Task: among 12 crystals of space group P-62m, find one whose elastic constant C33 is 103.4 GPa, within 8.0 GPa. The elastic constant C33 comes from SevenNet-l3i5 calculations in SevenNet 0.13.0, done one at a time. For each candidate, the mean nearest-neighbour distance is already known from previous calculations. The table lists these values.

```
candidate   mean nearest-neighbour distance (Å)
Mg6Si2B                                   2.614
ZrHfMn2Si2                                2.533
NiPdGe                                    2.457
ZrHfFe2Si2                                2.500
Mg4AsI5                                   2.730
FePtP                                     2.394
K5AgSe3                                   3.020
Sc6GaTe2                                  2.909
Ta4Ru2C3N3                                2.108
PdPtGe                                    2.539
YGaTl                                     2.951
Mg4AsBr5                                  2.623
```

Earlier results for crystals of space group P-62m show that those with a larger mean nearest-neighbour distance mostly have a lower elastic constant C33. This guides the choice of the next candidate.

YGaTl is calculated first. The result is 81.2 GPa. That is too low, so the next candidate has a smaller mean nearest-neighbour distance: Sc6GaTe2, with 2.909 Å. It gives 104.5 GPa. That settles it: this is the crystal that was looked for.